There are 10 crystals of space group Cm to choose from. The aim is a Young's modulus of 250 GPa, within 10 GPa. Candidates are calculated one after the other with PET-OMat-S in UPET. For each candidate, earlier calculations provide the volume per atom. The table collects these values.

```json
[
  {"candidate": "Co2RhIr", "volume per atom (Å³)": 12.59},
  {"candidate": "Zr3Hf2TiN4", "volume per atom (Å³)": 13.94},
  {"candidate": "Sr3CaLiGaAs4", "volume per atom (Å³)": 27.34},
  {"candidate": "Al5In3Sb4P2N2", "volume per atom (Å³)": 23.31},
  {"candidate": "TaAl6Cu2Mo2", "volume per atom (Å³)": 14.98},
  {"candidate": "TiTa2Co8Ir", "volume per atom (Å³)": 12.25},
  {"candidate": "BaSr3Pb4", "volume per atom (Å³)": 38.97},
  {"candidate": "Ge2PbTe2Se", "volume per atom (Å³)": 29.70},
  {"candidate": "AlGa3Au2P6", "volume per atom (Å³)": 20.95},
  {"candidate": "Al4In2As5P", "volume per atom (Å³)": 24.85}
]
```

Among crystals of space group Cm, a larger volume per atom mostly goes with a lower Young's modulus. Earlier results show this. We use it to choose the next candidate.

The first candidate is Al4In2As5P. Its Young's modulus comes out at 89 GPa.

This result is too low. A crystal with a smaller volume per atom is tried next. That is TiTa2Co8Ir, with a volume per atom of 12.25 Å³. It gives 301 GPa.

By a straight line through the last two results, the target lies near a volume per atom of 15.28 Å³. We take TaAl6Cu2Mo2, whose volume per atom of 14.98 Å³ is closest among those left. It gives 155 GPa.

A linear estimate from the last two results points to a volume per atom of about 13.20 Å³. The closest remaining candidate is Co2RhIr, with 12.59 Å³. Its result is 289 GPa.

A linear estimate suggests a volume per atom of about 13.29 Å³. No remaining candidate is closer to this than Zr3Hf2TiN4, at 13.94 Å³. The calculation gives 184 GPa.

This search did not find a suitable crystal. For the target of 250 GPa, the wanted volume per atom should lie between 12.59 Å³ and 13.94 Å³. This range follows from the results so far and from the rule used in the search. No candidate still to be tried falls in it. The closest result in five runs was 289 GPa, found for Co2RhIr.